Tuning the band gap of SnS2 (CdI2 type) by pressure

Looking for the pressure that gives SnS2 (CdI2 type) a band gap of 0.62 eV (within 0.02 eV). Using LDA in FLEUR. Relaxation was done separately, with PBE+D3(BJ). We can compute at 0, 1.5, 3, 4.5 and 6 GPa and at no other settings.

Initial setting 0 GPa. Got 1.01 eV. The first run used the setting at one end of the range. Its value was too high. Only settings on one side are left, so 1.5 GPa is next. It gives 0.83 eV. A line through the last two points hits the target near 3.2 GPa. Closest option is 3 GPa. Got 0.71 eV. By a straight line through the last two points, the target lies at about 4.1 GPa. The run at 4.5 GPa, the closest setting available, gives 0.62 eV. This is within the tolerance of the target. The search ends.

Run list, oldest first:

| pressure (GPa) | band gap (eV) |
|---|---|
| 0 | 1.01 |
| 1.5 | 0.83 |
| 3 | 0.71 |
| 4.5 | 0.62 |